Finding a crystal with a set minimum direct gap among crystals of two elements

Goal: find among 10 crystals of two elements a crystal whose minimum direct gap is 3.087 eV, within 0.300 eV. Each candidate was calculated separately with DD-r2SCANH in VASP. The structures used here had been relaxed beforehand with r2SCAN+D3(BJ). For each candidate, the mean atomic mass was known beforehand:

| candidate | structure | mean atomic mass (u) |
|---|---|---|
| InSe | R3m | 97 |
| SiO2 | CdI2 type | 20 |
| HfS2 | CdI2 type | 81 |
| C5F4 | P2_1/c | 15 |
| MoS2 | P6_3/mmc | 53 |
| HfO2 | CdI2 type | 70 |
| InTe | R3m | 121 |
| MoSe2 | P6_3/mmc | 85 |
| InS | R3m | 73 |
| SnS2 | P6_3mc | 61 |

For crystals of two elements, earlier results indicated that the minimum direct gap is mostly smaller where the mean atomic mass is higher. The choice was guided by this.

A first calculation for HfO2 gave 7.786 eV.

This was too high, so a crystal with a higher mean atomic mass came next: InTe, whose mean atomic mass is 121 u. It gave 1.199 eV.

Following a straight line through the last two points, we aimed for a mean atomic mass of about 106 u. The nearest remaining crystal, InSe at 97 u, gave 1.427 eV.

Too low. The next candidate, HfS2, had a lower mean atomic mass of 81 u and came out at 3.030 eV.

So this was the crystal in question, found after four runs.